The Fermi velocity of Os (hcp) should come to 8.333 ×10⁵ m/s, within 0.030 ×10⁵ m/s. The question is which biaxial strain in the (0001) plane achieves this. Runs with PBEsol in ABINIT are used to find out. Only -1.6, -0.8, 0, +0.8 and +1.6 % can be used. Other settings are not available for runs.

The first run is at +1.6 %. It gives 7.803 ×10⁵ m/s. The first run used the setting at one end of the range. Its value was too low. Only settings on one side remain. The next run uses 0 %. It gives 8.011 ×10⁵ m/s. A linear estimate from the last two runs points to about -2.48 %. The closest setting that can be used is -1.6 %. The result there is 8.326 ×10⁵ m/s. That is close enough to 8.333 ×10⁵ m/s. No further runs are needed.